Using UPET with PET-OMat-S, I determine at which biaxial strain in the (001) plane the volume per atom of KFeSe2 (C2/c) is 27.03 Å³, to within 0.10 Å³. The protocol allows runs at -3, -1.5, 0, +1.5 and +3 % and at no other settings.

The first run, at 0 %, gives 27.92 Å³.

The result so far is too high. Since stretching a crystal usually gives it more volume, I move to −3 %, which gives 26.63 Å³.

I estimate the target at about −2.1 % with a straight line through the previous two runs. Running at −1.5 %, the nearest setting, I obtain 27.27 Å³.

I stop here with no setting inside the tolerance. The results for the adjacent settings −3 % and −1.5 % lie on either side of 27.03 Å³. Of these, −1.5 % comes closer, at 27.27 Å³. Interpolating linearly between them, I would expect the target at about −2.1 %.